The task is to find which of 13 crystals of four elements has a formation energy of −3.352 eV/atom, within 0.100 eV/atom. We calculate the formation energy for one candidate at a time with LDA in CP2K 2026.2.

Earlier calculations give the volume per atom for each of the candidates, as listed below.

```
candidate    structure  volume per atom (Å³)
Al3GaSb2As2         Pm                25.140
Y2ScCu3O6         C2/m                13.820
KTiPBr             R3m                22.496
Al5SbAs2P2         R3m                22.484
Bi4SbIO4          C2/m                20.241
Ga7InTe3Se5       P3m1                26.425
Al5InPN5          P3m1                12.216
Ga3BAs3N            Cm                17.107
AlBSbAs           Pmm2                20.030
Al4SbAsN2         P3m1                15.715
MgZrTiO5        Cmc2_1                12.092
SbAsTe2Se         C2/m                27.660
Al4GaIn3As8       Amm2                24.132
```

Earlier results for crystals of four elements show that those with a larger volume per atom mostly have a higher formation energy. We use this to guide the choice.

The first candidate is Al5InPN5, and its formation energy comes out as −1.319 eV/atom. We are above the target. The next crystal, MgZrTiO5, has a smaller volume per atom (12.092 Å³) and gives −3.386 eV/atom. This crystal meets the target of −3.352 eV/atom within the tolerance, so we stop after two runs.